### A search among point defects in crystals that contain oxygen for a crystal with a given defect formation energy

Aim of this experiment: find, among 9 point defects in crystals that contain oxygen, one with a defect formation energy of 4.774 eV (tolerance 0.500 eV). Method: PBEsol in the unnamed code, one candidate after the other.

We begin from values obtained in earlier calculations. The maximum shift of a host atom of each candidate is shown below.

| candidate | crystal structure | defect | max. shift of a host atom (Å) |
|---|---|---|---|
| SiGeO4 | I4_1md | O vacancy (next to 2 Ge and 1 Si), cell of 47 atoms | 0.475 |
| K2TaNbO6 | Cm | O vacancy (site 2 of 4), cell of 29 atoms | 0.122 |
| CdSbO3 | R3 | Cd vacancy (site 2 of 2), cell of 29 atoms | 0.370 |
| La3NbO7 | Cmcm | Nb vacancy, cell of 43 atoms | 0.386 |
| Ba3Sn2PbO9 | P-3m1 | Sn vacancy, cell of 29 atoms | 0.290 |
| LuScB2O6 | R-3 | Sc vacancy, cell of 39 atoms | 0.181 |
| In2Ag2SO3 | Pm | Ag vacancy (next to 2 O), cell of 31 atoms | 0.513 |
| ThZrTiO6 | Cm | Ti-on-Th antisite, cell of 36 atoms | 0.499 |
| ZrHf3O8 | Amm2 | O vacancy (site 1 of 6), cell of 23 atoms | 0.075 |

To guide the choice, we rely on a trend seen in earlier results for point defects in crystals that contain oxygen: where the maximum shift of a host atom is larger, the defect formation energy is mostly lower.

We start with the Nb vacancy in La3NbO7 and obtain a defect formation energy of 17.099 eV. We are above the target and go to a larger maximum shift of a host atom: the calculation for the Ti-on-Th antisite in ThZrTiO6, with a maximum shift of a host atom of 0.499 Å, yields 4.003 eV. A straight line through the last two results puts the target at a maximum shift of a host atom of about 0.492 Å. Of the remaining candidates, the O vacancy in SiGeO4 (0.475 Å) comes nearest. It gives 4.992 eV. This crystal is therefore the one we were looking for, and the search ends after three runs.